Searching crystals of space group Pm-3m that contain nitrogen for a target lattice parameter a

The aim is to find, among 10 crystals of space group Pm-3m that contain nitrogen, one with a lattice parameter a of 4.399 Å, to within 0.020 Å. Candidates are calculated one after another with r2SCAN, using the unnamed code. The table below gives the known mean atomic mass of each candidate.

| candidate | mean atomic mass (u) |
|---|---|
| Y3InN4 | 55 |
| Sc3AlN | 35 |
| ZrTi3N4 | 36 |
| HfTi3CN3 | 47 |
| Y3MgN | 61 |
| La3ScN | 95 |
| HfTa3CN3 | 97 |
| HfIn3N4 | 72 |
| Sc3AlN4 | 27 |
| Hf3TiN4 | 80 |

Earlier results for crystals of space group Pm-3m that contain nitrogen show that those with a higher mean atomic mass mostly have a larger lattice parameter a. This guides the choice of the next candidate. We start with HfTa3CN3. Its lattice parameter a comes out as 4.443 Å. The result is too high. We move to a crystal with a lower mean atomic mass, La3ScN (95 u), which gives 5.182 Å. La3ScN does not follow the rule of thumb: its result is further from the target. Other factors besides mean atomic mass play a part, so we go on. Since the value lies above the target, we take Sc3AlN4, whose mean atomic mass is lower at 27 u. Its result is 4.412 Å. The result is within the tolerance. This is the crystal we were searching for.